Here I looked for the pressure that gives Al3Co2CuW2 (Pmmm) a lattice parameter c of 7.27 Å, allowing a deviation of 0.01 Å. All runs used PBEsol in SIESTA 5.4.2. Since the calculations can only be done at 0, 4, 8 and 12 GPa, the question really comes down to which of these settings gets closest.

Starting at 0 GPa, the value is 7.33 Å. The current result is too high, and pressure usually shortens the lattice parameters. Putting those two together, the next setting to try was 4 GPa. It gave 7.27 Å. That is within the tolerance, so the search stops here.